**Pressure required for a target density of Ti3Bi4O12 (I4/mmm)**

Target: a density of 8.303 g/cm³ for Ti3Bi4O12 (I4/mmm), within 0.020 g/cm³, set by pressure. Runs use r2SCAN in VASP. Runs can be performed at 0, 2.5, 5 and 7.5 GPa and at no other setting.

The search begins at 0 GPa, giving 8.147 g/cm³. Because pressure raises the density, a value that is too low calls for a move to 2.5 GPa. That setting gives 8.290 g/cm³. This meets the target within the tolerance, and no further runs are needed.